Adjusting pressure to set the change in volume per atom of InTe (rock salt)

Target: change in volume per atom of InTe (rock salt) equal to -2.97 %, tolerance 0.40 %. Variable: pressure. Method: PET-OMat-S. Program: UPET. Runs are available only at the following settings: 1.5, 3, 4.5 and 6 GPa.

Starting at 4.5 GPa, the result is -8.53 %. Result too low. To establish the direction, the next run is at 6 GPa: -10.52 %. Assuming a linear dependence between the last two runs gives 0.3 GPa. The closest setting available, 1.5 GPa, yields -3.13 %. This is within the tolerance, and the search ends.